Using r2SCAN in VASP 6.6.1, we searched for the number of layers that brings the ionisation energy of BN (Fmm2) to 5.969 eV, with a tolerance of 0.007 eV. The geometries entering these calculations come from an earlier relaxation with rev-vdW-DF2. Our runs are restricted to 1, 2, 3 and 4 layers, which means any answer must come from among these points.

At 3 layers, the first calculation returned 5.927 eV.

The result lay too low. To learn which way to move, we ran a second calculation at 4 layers, giving 5.906 eV.

The last step went the wrong way, so we moved to the other side, to 2 layers, which gave 5.967 eV.

The result matches the target of 5.969 eV within the tolerance, and with three runs made the search was finished.